Here we search for the pressure at which the lattice parameter a of Ti2GeC (P6_3/mmc) equals 3.0043 Å to within 0.0030 Å, using PBEsol in Quantum ESPRESSO. We can only run the calculation at 0, 3, 6, 9 and 12 GPa.

The starting point is 0 GPa, with a result of 3.0540 Å. So far the result is too high. We know that pressure usually shortens the lattice parameters, and that points the search toward 6 GPa. The run with 6 GPa gave 3.0188 Å. Following a straight line through the last two runs, the target falls at about 8.5 GPa. So the next run is at 9 GPa, the nearest available setting, giving 3.0029 Å. This meets the target of 3.0043 Å within the tolerance, so no further runs are needed.